**Finding the biaxial strain in the (001) plane that gives CaS (rock salt) a target density**

We looked for the biaxial strain in the (001) plane that brings the density of CaS (rock salt) to 2.546 g/cm³ (tolerance 0.006 g/cm³), calculating with PET-MAD-S 1.6 in UPET. Calculations can only be run at the following settings: -1.5, -0.75, 0, +0.75 and +1.5 %.

At 0 % the result is 2.579 g/cm³.

The value so far is too high. Since stretching a crystal usually lowers its density, the next run uses +0.75 %, which gives 2.548 g/cm³.

Close enough to 2.546 g/cm³, so the search is complete.